## Which crystal fits? A target bulk modulus among crystals that contain copper

Which of 9 crystals that contain copper has a bulk modulus of 145.37 GPa, within 3.00 GPa? We calculate the bulk modulus for one candidate at a time. Each run uses HSE12s in the unnamed plane-wave code. Previous calculations provide the volume per atom for all candidates. They are listed in the following table.

<table>
<tr><th>candidate</th><th>structure</th><th>volume per atom (Å³)</th></tr>
<tr><td>Al2NiCu</td><td>Heusler</td><td>12.357</td></tr>
<tr><td>In8CoCuPd2</td><td>I4/mmm</td><td>20.993</td></tr>
<tr><td>Al3NiCu2</td><td>P4/mmm</td><td>12.677</td></tr>
<tr><td>AlGaCu2O4</td><td>R-3m</td><td>10.334</td></tr>
<tr><td>Ga2Cu2Te3S</td><td>C2</td><td>25.346</td></tr>
<tr><td>Cu7Ge</td><td>Fm-3m</td><td>12.427</td></tr>
<tr><td>GaCu7</td><td>Fm-3m</td><td>12.423</td></tr>
<tr><td>Ga2Cu2TeS3</td><td>C2</td><td>21.013</td></tr>
<tr><td>GaCuTeS</td><td>Cc</td><td>23.051</td></tr>
</table>

Among crystals that contain copper, a larger volume per atom mostly goes with a lower bulk modulus. This is known from earlier results. It guides the choice of candidates.

The first calculation is for AlGaCu2O4. It gives 184.13 GPa.

We are above the target. Next is Al3NiCu2, with a larger volume per atom of 12.677 Å³. Its result is 134.03 GPa.

A straight line through the last two results puts the target at a volume per atom of about 12.147 Å³. Of the remaining candidates, Al2NiCu comes nearest, with 12.357 Å³. It gives 146.74 GPa.

This crystal meets the tolerance. The search ends after three runs.